Finding the share of Co replaced by Ni that gives Ti2CoW (P4/mmm) a chosen Young's modulus

Using PET-OMat-S in UPET, we look for the share of Co replaced by Ni that brings the Young's modulus of Ti2CoW (P4/mmm) to 159.2 GPa, within 2.0 GPa. Only the settings 0, 33.3, 66.7 and 100 % are available for runs.

The search begins with a run at 66.7 %, giving 144.5 GPa. That is too low, and a single run does not show which way to go, so a second run is made at 33.3 %. It gives 152.8 GPa. From a straight line through the last two runs, the target should lie near 8 %. A run at 0 %, the nearest setting on offer, gives 163.4 GPa. Between the neighbouring settings 0 % and 33.3 % the result crosses 159.2 GPa, but neither run is within the tolerance, so no available setting will do. The closest result is 163.4 GPa, from 0 %. A linear estimate places the target at about 13 %.